The search covers 13 crystals of two elements, looking for a maximum zone-centre phonon frequency without LO shift of 523.24 cm⁻¹ with a tolerance of 20.00 cm⁻¹. Each candidate is calculated separately with AM05 in VASP.

Values of the bulk modulus, known from earlier calculations, are given for each candidate in the table below.

```
candidate            bulk modulus (GPa)
GaIr3 (Cu3Au type)                  310
TiN (rock salt)                     303
ZrNi3 (Cu3Au type)                  187
SnS (rock salt)                      60
YAs (rock salt)                      81
NbC (rock salt)                     323
TaC (rock salt)                     350
ZnCu (CsCl type)                    133
ThNi2 (cubic Laves)                 144
TiC (rock salt)                     270
HgTe (zinc blende)                   39
SnSe (rock salt)                     54
BaB6 (Pm-3m)                        149
```

Earlier results show a trend among crystals of two elements: the bulk modulus and the maximum zone-centre phonon frequency without LO shift mostly rise together, so a higher bulk modulus points to a higher maximum zone-centre phonon frequency without LO shift. The candidates are chosen accordingly. The search opens with HgTe, at 105.15 cm⁻¹. Since the result falls short of the target, the next choice is ZrNi3, whose bulk modulus of 187 GPa is higher. It yields 253.35 cm⁻¹. This is too low, so a crystal with a higher bulk modulus is next: TiN, with 303 GPa. It gives 535.63 cm⁻¹. TiN meets the target with 535.63 cm⁻¹, after three runs.